At which strain along [0001] under uniaxial stress does the band gap of GaAl3N4 (P3m1) reach 3.17 eV? We allow a tolerance of 0.02 eV and find the answer with PBEsol calculations in VASP. To answer this, we work with a short list of settings: -1.6, -0.8, 0, +0.8 and +1.6 %. No other settings can be used for the runs.

As a starting point we choose −0.8 %, and the calculation gives 3.37 eV.

The value is above the target. With only one result, we do not yet know which direction lowers it, so we try −1.6 % next and get 3.43 eV.

If we draw a straight line through the last two results, it meets the target at roughly +1.87 %. We take the closest available setting, +1.6 %, and get 3.14 eV.

The target lies between the results at −0.8 % and +1.6 %, so the next run is at +0.8 %, which lies between them. It gives 3.22 eV.

The search ends without a matching setting. The target of 3.17 eV lies between the results for +0.8 % and +1.6 %, which are neighbouring settings, but neither result is within the tolerance. The closer of the two is +1.6 %, with 3.14 eV. A straight line between the two results would reach the target at about +1.30 %.